Finding the biaxial strain in the (10-10) plane at which NbN (NiAs type) reaches a given volume per atom

The problem is to find the biaxial strain in the (10-10) plane at which the volume per atom of NbN (NiAs type) reaches 10.151 Å³, within 0.030 Å³. Calculations with PBEsol in SIESTA are used to answer it. Only the settings -3, -2, -1 and 0 % may be used for runs. Intermediate values are not accessible.

Starting at -3 %, we obtain 10.072 Å³. As the value found so far is too low and stretching a crystal usually gives it more volume, the search continues with -1 %. The result at this setting is 10.342 Å³. A straight line through the last two runs reaches the target at about -2.4 %. The nearest available setting is -2 %, which gives 10.206 Å³. We conclude that the target of 10.151 Å³ cannot be met with the available settings. It falls between the results for -3 % and -2 %, neighbours in the list, and both miss the tolerance. The closest result, 10.206 Å³, belongs to -2 %. A linear fit between the two points reaches the target at about -2.4 %.